**Finding the biaxial strain in the (0001) plane for a target mean nearest-neighbour distance in Hf3Ru3BiAs2 (P3)**

At which biaxial strain in the (0001) plane does the mean nearest-neighbour distance of Hf3Ru3BiAs2 (P3) come to 2.6192 Å, within 0.0010 Å? This is answered with calculations in VASP 6.6.1, using PBEsol. The only settings that can be computed are 0, +1.5, +3 and +4.5 %.

The search starts at +3 %. The result is 2.6253 Å. The last value was too high. It is known that stretching a crystal usually moves its atoms apart. We therefore try 0 %. With this setting the result is 2.6043 Å. A straight line through the last two runs reaches the target at about +2.1 %. The nearest available setting is +1.5 %. It gives 2.6187 Å. The result falls inside the tolerance. The search is complete.